To find the thickness of a film with (100) faces that gives GaAlP2 (P-4m2) an electron affinity of 4.36 eV (within 0.02 eV), we ran a series of HSE06@PBE calculations in GPAW 26.7.0. Keep in mind that the geometries come from an earlier relaxation with LDA. Only the settings 5.8, 9.6, 13.4 and 17.3 Å can be used here, so any value in between has to be judged from these runs.

Run 1 is at 13.4 Å and yields 4.32 eV. Too low. One run is not enough to know which way to go, so the next run is at 9.6 Å. It gives 4.36 eV. This falls inside the tolerance, so no further runs are needed. In total the search took two runs.